The aim is the biaxial strain in the (0001) plane at which MoTeS (R3m) has a maximum zone-centre phonon frequency without LO shift of 404.4 cm⁻¹ (tolerance 0.8 cm⁻¹). Runs were done with optB88-vdW in SIESTA 5.4.2. There are no runs outside -2.4, -1.6, -0.8 and 0 %, so intermediate settings cannot be checked.

At 0 % the result is 394.4 cm⁻¹. Result of the first run is too low, and it was taken at the outermost setting. The search therefore continues on the only side left, with -1.6 %, giving 402.2 cm⁻¹.

The last two runs, joined by a straight line, reach the target at roughly -2.05 %. At -2.4 %, the nearest possible setting, the result is 406.4 cm⁻¹. Between -2.4 % and -1.6 % there is no other available setting, and the target, 404.4 cm⁻¹, lies between their results without either one being within the tolerance. -2.4 % comes closest with 406.4 cm⁻¹. Interpolating linearly gives roughly -2.02 % for the target.